The task is to find one of 11 crystals of four elements whose band gap is 6.080 eV, within 0.200 eV. The band gap is obtained from calculations with PBE0@PBE in GPAW, made for a single candidate at a time. It should be said that the structures were not relaxed in these calculations but had been relaxed beforehand with r2SCAN.

For guidance we have the mean atomic mass of each candidate, which is known in advance and given in the following table.

| candidate | structure | mean atomic mass (u) |
|---|---|---|
| Cs3Mg3Br7Cl2 | C2/m | 73.46 |
| Y4AsClO4 | P2/m | 53.00 |
| Ba3SrNb2O9 | P6_3/mmc | 55.29 |
| CaZn6CdS8 | P-42m | 50.08 |
| Cd2HgTe2S | Imm2 | 118.78 |
| Cd12TeSe2S9 | P31m | 80.13 |
| GaIn2AsP2 | Imm2 | 72.71 |
| Ba3CaNb2O9 | P6_3/mmc | 52.12 |
| CsCdAs3O6 | R3 | 51.46 |
| ZrSi2GeO8 | P3 | 29.00 |
| ZnWPb2O6 | Fm-3m | 75.96 |

Earlier results for crystals of four elements show that those with a higher mean atomic mass mostly have a smaller band gap. This guides the choice among the candidates.

1. The search starts with ZnWPb2O6, and the result is 5.038 eV.
2. The value is below the target, and the next candidate is therefore Ba3SrNb2O9, whose mean atomic mass of 55.29 u is lower. Its result is 6.042 eV.

This is the crystal that was sought, and the search ends here.